I had 17 crystals that contain arsenic and wanted one with a bulk modulus of 205 GPa, give or take 6 GPa. Using PBEsol in VASP, I calculated the bulk modulus for one candidate after another. For each candidate, the volume per atom is known from earlier calculations. Here are the values.

| candidate | structure | volume per atom (Å³) |
|---|---|---|
| Al2In2SbAsP2 | Pmm2 | 25.44 |
| InBAs2 | P-4m2 | 20.08 |
| HfTiAsC | P4/mmm | 15.02 |
| Ga2In2SbAsP2 | Pm | 25.34 |
| Nb2AsP | Imm2 | 16.33 |
| In7Sb2As4P | R3m | 29.61 |
| GaBAs2 | P-4m2 | 17.83 |
| SrCd2As2 | P-3m1 | 25.07 |
| AlInAs2 | R3m | 25.45 |
| SrTiNiAs2 | I-4m2 | 19.62 |
| Mg2SiGeAs4 | I-4 | 24.01 |
| Al4As3N | Pmm2 | 18.97 |
| Al3In2AsP4 | Imm2 | 22.72 |
| Al3BAsP3 | Pmm2 | 18.61 |
| AlIn2AsP2 | Cm | 24.47 |
| Li5HfAs2N | P4/mmm | 14.60 |
| Nb2BAs | P6_3/mmc | 14.55 |

Among crystals that contain arsenic, earlier results suggest that a larger volume per atom mostly goes with a lower bulk modulus. That gave me a way to choose.

The first candidate is GaBAs2, and its bulk modulus comes out as 96 GPa. The value is too low, so the next candidate has a smaller volume per atom: Nb2BAs, at 14.55 Å³, giving 205 GPa. With this, the search is over: this crystal is the one I was after.